Calculations with SevenNet-l3i5, run in SevenNet, are used to find the biaxial strain in the (001) plane that gives Al4Co2RhRu (I4/mmm) a volume per atom of 12.66 Å³ within 0.02 Å³. The runs are restricted to the settings -1.5, -0.75, 0, +0.75 and +1.5 %. Intermediate values cannot be computed.

Starting at +1.5 %, the result is 12.83 Å³. It is known that stretching a crystal usually gives it more volume. With the current value too high, this points to 0 % as the next setting, which gives 12.65 Å³.

This agrees with the target of 12.66 Å³ within the tolerance. The search stops. Interpolating between the runs gives about +0.083 % for a value of exactly 12.66 Å³.